**Setting the biaxial strain in the (100) plane to hit a target minimum direct gap for LaNbSi2O8 (I-4m2)**

The question was which biaxial strain in the (100) plane brings the minimum direct gap of LaNbSi2O8 (I-4m2) to 2.37 eV, give or take 0.02 eV. I answered it with PBEsol runs in Quantum ESPRESSO. We can only run it at 0, +0.8, +1.6 and +2.4 %.

First I tried +2.4 %. The result was 2.16 eV. The value from the first run was too low, and that run already used an extreme setting. So the search can only go one way. +0.8 % comes next and gives 2.37 eV. This lies within the tolerance of the target. The search took two runs.